An effective electron mass of 1.2 mₑ is wanted, within 0.1 mₑ. The candidates are 8 crystals that contain bismuth. Each is calculated in turn, with r2SCAN in VASP. Relaxation of the structures was done beforehand, with rev-vdW-DF2. Earlier work provides minimum direct gap for each candidate, as listed in the following table.

| candidate | minimum direct gap (eV) |
|---|---|
| GeBi2Sb2S7 (P3m1) | 0.678 |
| TaSn2BiO6 (Pmm2) | 2.048 |
| GaBiTeSe2 (Cm) | 0.887 |
| GeBi3SbS7 (P3m1) | 0.760 |
| Ba2TaBiO6 (Pmm2) | 2.625 |
| TaPb2BiO6 (Pmm2) | 1.889 |
| GeBi2Sb2Te7 (P-3m1) | 0.362 |
| SnBiSbTe4 (R3m) | 0.419 |

For crystals that contain bismuth, earlier results indicate that minimum direct gap and effective electron mass mostly rise together. The candidates are chosen with this in mind.

A first calculation is made for TaSn2BiO6. It gives 0.6 mₑ. The value is too low. The next candidate, Ba2TaBiO6, has a larger minimum direct gap (2.625 eV). For it, 1.2 mₑ is obtained. The search ends with Ba2TaBiO6. Its result, 1.2 mₑ, meets the target of 1.2 mₑ. The total is two runs.